Adjusting the biaxial strain in the (0001) plane to set the strain normal to the plane of Ga4Tl4Se5S3 (P3m1)

This section describes a search: at which biaxial strain in the (0001) plane does the strain normal to the plane of Ga4Tl4Se5S3 (P3m1) come to −1.272 %, within 0.100 %? The calculations were done with PET-MAD-S 1.6+D3(BJ), using UPET. For this question the available settings are -2, -1, +1 and +2 %. Intermediate values cannot be run.

Our starting point is −2 %, which gives 1.150 %. The result so far is too high, and a crystal that is stretched in a plane usually gets thinner across it. On that basis the search continues with +1 %, which returns −0.602 %. Following a straight line through the last two runs leads to roughly +2.1 %. The closest available setting, +2 %, yields −1.244 %. This meets the target of −1.272 % within the tolerance, so no further runs are needed.

Below, the same runs are set out in a single table, in the order in which they were carried out.

<table>
<tr><th>strain (%)</th><th>normal strain (%)</th></tr>
<tr><td>−2</td><td>1.150</td></tr>
<tr><td>1</td><td>−0.602</td></tr>
<tr><td>2</td><td>−1.244</td></tr>
</table>